The question here is which of 15 crystals of the NiAs type reaches a minimum optical phonon frequency of 179.7 cm⁻¹, give or take 5.0 cm⁻¹. We calculated the minimum optical phonon frequency one candidate at a time, using PBEsol in GPAW. The table below lists the mean nearest-neighbour distance of each candidate, taken from earlier calculations.

```json
[
  {"candidate": "CoTe", "mean nearest-neighbour distance (Å)": 2.574},
  {"candidate": "FePd", "mean nearest-neighbour distance (Å)": 2.645},
  {"candidate": "FeSb", "mean nearest-neighbour distance (Å)": 2.536},
  {"candidate": "LiB", "mean nearest-neighbour distance (Å)": 1.997},
  {"candidate": "RhBi", "mean nearest-neighbour distance (Å)": 2.765},
  {"candidate": "MnSe", "mean nearest-neighbour distance (Å)": 2.605},
  {"candidate": "RhB", "mean nearest-neighbour distance (Å)": 2.121},
  {"candidate": "CoS", "mean nearest-neighbour distance (Å)": 2.289},
  {"candidate": "NiTe", "mean nearest-neighbour distance (Å)": 2.606},
  {"candidate": "CoB", "mean nearest-neighbour distance (Å)": 1.958},
  {"candidate": "NiS", "mean nearest-neighbour distance (Å)": 2.342},
  {"candidate": "FeAs", "mean nearest-neighbour distance (Å)": 2.407},
  {"candidate": "NbN", "mean nearest-neighbour distance (Å)": 2.189},
  {"candidate": "IrSn", "mean nearest-neighbour distance (Å)": 2.686},
  {"candidate": "HfN", "mean nearest-neighbour distance (Å)": 2.256}
]
```

Earlier results for crystals of the NiAs type show that those with a larger mean nearest-neighbour distance mostly have a lower minimum optical phonon frequency. We used this to guide which candidate to try. For CoB, our first candidate, we get a minimum optical phonon frequency of 283.2 cm⁻¹. The value is above the target, so we picked NiS, which has a larger mean nearest-neighbour distance (2.342 Å). Its result is 94.9 cm⁻¹. A straight line through the last two results puts the target at a mean nearest-neighbour distance of about 2.169 Å. Of the candidates left, NbN comes nearest (2.189 Å), and it gives 177.7 cm⁻¹. That is close enough, so this is the one.